# Setting the pressure to get the target volume per atom for BaSrZr2S6 (P-6m2)

I wanted to find the pressure at which BaSrZr2S6 (P-6m2) has a volume per atom of 25.071 Å³ (tolerance 0.050 Å³), so I ran VASP 6.6.1 with PBE at several settings. Of all the settings, only 0, 0.5, 1 and 2 GPa are open to me for runs.

My first run, at 0 GPa, gave 25.363 Å³. The value so far was too high. Since pressure lowers the volume per atom, I knew which side to go to, and the next run at 1 GPa gave 24.797 Å³.

The last two runs, joined by a straight line, point to about 0.52 GPa. I went with 0.5 GPa, the closest I could do, which gave 25.070 Å³. This meets the target of 25.071 Å³ within the tolerance, and I ended the search after three runs.